At which share of Zr replaced by Hf does BaZrS3 (Pnma) reach a lattice parameter c of 6.9399 Å, within 0.0020 Å? PET-OMAD-S calculations in UPET answer this. Runs can be made at 0, 25, 50, 75 and 100 % only.

A first run at 50 % yields 6.9320 Å.

This is too low. To find the direction, a second run at 25 % gives 6.9394 Å. This lies within the tolerance. Done after two runs.